Finding the pressure at which the density of LaYAl2O6 (I-42m) is 5.81 g/cm³, within 0.01 g/cm³, took several MACE-MPA-0 calculations in MACE, which I describe below. The settings open to us are 0, 1.5, 3 and 4.5 GPa, and no other values can be run.

At 3 GPa, the first calculation came out at 5.90 g/cm³. The value so far was too high, and since pressure raises the density, the next setting had to lie on the side that corrects this. I chose 0 GPa, which gave 5.81 g/cm³. Since this lies within the tolerance, the search was complete after two runs.